We look for the strain along [100] under uniaxial stress that brings the mean nearest-neighbour distance of Si2N2O (Cmc2_1) to 1.680 Å, to within 0.001 Å, calculating with PBE in VASP 6.6.1. Only the settings -1, 0, +1 and +2 % were available for the calculations.

The search begins at 0 %, with a result of 1.677 Å. The value so far is too low. Since stretching a crystal usually moves its atoms apart, the next setting should lie on the side that corrects this, so we try +2 %, which gives 1.684 Å.

Going by a straight line through the last two runs, the target lies at about +0.9 %. So the next run is at +1 %, the nearest possible setting, which gives 1.680 Å. That is close enough to the target of 1.680 Å, and the search stops after three runs.